We searched 11 films with (11-20) faces that contain chlorine for an electron affinity of 1.695 eV (within 0.100 eV). The electron affinity of each candidate was computed in turn with PBE in CP2K.

Each candidate's band gap is already available from earlier calculations, and we list these values here.

<table>
<tr><th>candidate</th><th>crystal structure</th><th>film</th><th>band gap (eV)</th></tr>
<tr><td>K2NaCl3(11-20)</td><td>P-3m1</td><td>4.3 Å</td><td>4.50</td></tr>
<tr><td>Li4PCl(11-20)</td><td>R-3m</td><td>10.5 Å</td><td>1.29</td></tr>
<tr><td>CuAgCl2(11-20)</td><td>P3m1</td><td>3.9 Å</td><td>1.35</td></tr>
<tr><td>K2BrCl(11-20)</td><td>R-3m</td><td>4.6 Å</td><td>4.21</td></tr>
<tr><td>Cd4AsPCl2(11-20)</td><td>–</td><td>9 Å, As at the surface</td><td>0.75</td></tr>
<tr><td>Cd2PCl(11-20)</td><td>–</td><td>9 Å, P at the surface</td><td>0.81</td></tr>
<tr><td>Ag2BrCl(11-20)</td><td>R-3m</td><td>8.1 Å</td><td>1.18</td></tr>
<tr><td>Mg2PCl(11-20)</td><td>P3m1</td><td>9.9 Å</td><td>1.46</td></tr>
<tr><td>NaAgBrCl(11-20)</td><td>R3m</td><td>8.3 Å</td><td>2.43</td></tr>
<tr><td>Cd4SbPCl2(11-20)</td><td>–</td><td>9 Å, Sb at the surface</td><td>0.63</td></tr>
<tr><td>Cd4BiPCl2(11-20)</td><td>–</td><td>9 Å, Bi at the surface</td><td>0.55</td></tr>
</table>

Among films with (11-20) faces that contain chlorine, a larger band gap has mostly gone together with a smaller electron affinity in earlier results. This trend guides which candidate we try next.

First in line is Li4PCl(11-20). Its electron affinity is 2.797 eV. To bring the result down, we pick a crystal with a larger band gap, namely NaAgBrCl(11-20) (2.43 eV), and obtain 3.295 eV. Contrary to the rule of thumb, NaAgBrCl(11-20) takes us further from the target. The band gap evidently does not decide everything, and the search goes on. Since the value is too high, the next candidate should have a larger band gap. We chose K2NaCl3(11-20), with 4.50 eV, and found 1.584 eV. From a linear estimate based on the last two results, the target corresponds to a band gap near 4.37 eV. The closest remaining candidate is K2BrCl(11-20) (4.21 eV), which yields 1.676 eV. This is close enough to 1.695 eV to satisfy the tolerance, and we take this crystal as the result.